## Looking for the pressure that gives Si5Ge3 (Cm) the wanted band gap

This search looks for the pressure that brings the band gap of Si5Ge3 (Cm) to 0.409 eV (tolerance 0.007 eV). Calculations use r2SCAN in VASP 6.6.1. The available settings are limited to 0, 2, 4, 6 and 8 GPa, and the answer must be sought among these.

At 0 GPa the first run comes out at 0.557 eV. Since the first run already used an extreme setting and its value was too high, the search can only move one way. 2 GPa is next and gives 0.518 eV. From a straight line through the two latest results, the target should be near 7.6 GPa. At 8 GPa, the closest option, the result is 0.408 eV. Close enough to 0.409 eV, so we're done.